### Matching a wanted density of states near the Fermi level among crystals that contain silver

Which of 13 crystals that contain silver has a density of states near the Fermi level of 0.23 states/eV per atom, within 0.02 states/eV per atom? To answer this, the candidates are calculated one at a time with SCAN in GPAW 26.7.0. Below, the volume per atom of each candidate is given. All values stem from earlier calculations.

```
candidate,structure,volume per atom (Å³)
In2Ag,C2/m,21.8
CdAg,CsCl type,18.4
Al3Ag,Pmmm,16.3
ZnAg2Ge,Heusler,16.7
Ti2CuAg,P4mm,15.3
Cd2AgRh,Heusler,17.1
TiAlAgIr,F-43m,14.9
LiAg2Ge,Heusler,15.8
AgF,rock salt,14.8
LiAg2,P-3m1,16.3
Cu2AgSb,F-43m,16.4
MgAg,CsCl type,17.7
ZrCu2Ag,Heusler,15.3
```

Earlier work on crystals that contain silver gives a rule. A larger volume per atom mostly means a lower density of states near the Fermi level. The search follows this rule.

First, AgF is calculated. The result is 0.53 states/eV per atom. Since this is too high, CdAg is chosen next. Its volume per atom, 18.4 Å³, is larger. It gives 0.24 states/eV per atom. This is the crystal that was looked for. The search ends here.